Pressure and the mean nearest-neighbour distance of Mg2TiGeO6 (R3)

This part of the data set records a search for the pressure that brings the mean nearest-neighbour distance of Mg2TiGeO6 (R3) to 1.867 Å, to within 0.003 Å, using calculations with PET-OMat-S in UPET 0.3.1. The settings available for runs are 0, 5, 10, 15 and 20 GPa, and each run uses exactly one of them.

The search begins at 0 GPa, where the result is 1.919 Å. The result up to here was too high. Given that pressure usually brings the atoms closer together, the appropriate next setting was 5 GPa, and it gave 1.905 Å. A straight line through the last two runs reaches the target at about 18.6 GPa. The nearest available setting is 20 GPa, and the run there gives 1.869 Å. That result lies close enough to the target of 1.867 Å, and no further runs were needed.

For reference, the following table gives each of these runs in the sequence in which they were performed.

| pressure (GPa) | mean nearest-neighbour distance (Å) |
|---|---|
| 0 | 1.919 |
| 5 | 1.905 |
| 20 | 1.869 |